### A screen of crystals that contain yttrium by maximum zone-centre phonon frequency without LO shift

Among 13 crystals that contain yttrium, the question is which has a maximum zone-centre phonon frequency without LO shift of 164 cm⁻¹, within 30 cm⁻¹. To answer it, candidates are calculated in turn with LDA in VASP 6.6.1. The table below lists each candidate with its mean atomic mass, which is known in advance.

```
candidate,structure,mean atomic mass (u)
YClO,P4/nmm,46.79
CsYTe2,R-3m,119.25
YAlIn2N4,P2/m,50.19
Y2SO2,P-3m1,48.37
YAlO3,P3m1,32.78
YAlO3,R-3,32.78
YTl,CsCl type,146.64
LaYAl2O6,R32,37.78
YCu,CsCl type,76.23
YAg3C,Pm-3m,84.91
YMg2,P6_3/mmc,45.84
YScTa2O8,C2,51.98
YSc5N6,C2/m,33.14
```

To choose among the candidates, we use what earlier results for crystals that contain yttrium show: a higher mean atomic mass mostly comes with a lower maximum zone-centre phonon frequency without LO shift.

The first candidate is YAg3C, with a maximum zone-centre phonon frequency without LO shift of 442 cm⁻¹. That is too high, so the next candidate has a higher mean atomic mass: CsYTe2, with 119.25 u. It gives 180 cm⁻¹. With this result the search is complete, and this is the crystal that was looked for.